The lattice parameter b of CsYHgSe3 (Cmcm) as a function of the share of Se replaced by S

In this section I look for the share of Se replaced by S that brings the lattice parameter b of CsYHgSe3 (Cmcm) to 15.990 Å, within 0.020 Å, with calculations done in VASP 6.6.1 at the r2SCAN level. Only the settings 0, 16.7, 50, 83.3 and 100 % were available for the runs.

A first run was made at 0 % and gave 16.151 Å. Run one used an end setting and came out too high. That leaves settings on one side only. Next is 16.7 %, which gives 16.038 Å. The previous step went the right way without getting far enough, and so the next run at 50 %, further on, gives 15.993 Å. That is within the tolerance, so this run concluded the search.